# Target density of states near the Fermi level: candidates among crystals that contain copper

We search 8 crystals that contain copper for a density of states near the Fermi level of 1.53 states/eV per atom, allowing 0.02 states/eV per atom. The density of states near the Fermi level of each candidate is computed separately with PBE+D3 in GPAW. Structures used here come from earlier relaxations with PBE+D3(BJ).

We start from the mean atomic mass of each candidate, already available and shown below.

| candidate | mean atomic mass (u) |
|---|---|
| CuCl2 (fluorite) | 44.8 |
| CuBiSe2 (P3m1) | 107.6 |
| CuSbCl2F2 (P4mm) | 49.0 |
| CuCl2 (P4/mmm) | 44.8 |
| CuSbBr2F2 (P4mm) | 63.9 |
| CuSnO2 (P4mm) | 53.6 |
| CuSe (P4/nmm) | 71.3 |
| CuSbI2F2 (P4mm) | 79.5 |

Among crystals that contain copper, a higher mean atomic mass has mostly gone with a lower density of states near the Fermi level in earlier results, and the search uses this as a guide. The calculation for CuSbCl2F2, the first candidate, yields a density of states near the Fermi level of 0.12 states/eV per atom. To raise the value, the next candidate has a lower mean atomic mass. This is CuCl2 (fluorite) at 44.8 u, giving 1.54 states/eV per atom. This is within the tolerance, so this crystal is the one sought.